We searched 9 crystals of space group P3m1 that contain arsenic for a crystal whose formation energy equals -0.096 eV/atom to within 0.010 eV/atom, calculating one candidate at a time with PBEsol in CP2K. For all candidates, the mean atomic mass had been determined previously. The values are listed below.

| candidate | mean atomic mass (u) |
|---|---|
| In3SbAs2 | 102.7 |
| In6SbAs3P2 | 91.4 |
| In6SbAsP2N2 | 81.3 |
| Ga3SbAsP | 72.8 |
| Al6SbAs3P2 | 47.5 |
| In2SbAs | 106.6 |
| Al2GaAs2P | 50.8 |
| Ga6SbAs3P2 | 68.9 |
| TaWMo3As5 | 102.7 |

Candidates were selected using the trend found earlier for crystals of space group P3m1 that contain arsenic: a higher mean atomic mass mostly came with a higher formation energy. The search began with Al6SbAs3P2, which gave -0.384 eV/atom. As the last result was too low, the search moved to a higher mean atomic mass and took In6SbAs3P2 (91.4 u), giving -0.140 eV/atom. The result was too low, so a crystal with a higher mean atomic mass was chosen next: In3SbAs2, with a mean atomic mass of 102.7 u. It gave -0.129 eV/atom. The value was below the target. A crystal with a higher mean atomic mass, In2SbAs at 106.6 u, was calculated next and yielded -0.095 eV/atom. This crystal was therefore the one sought, and the search ended.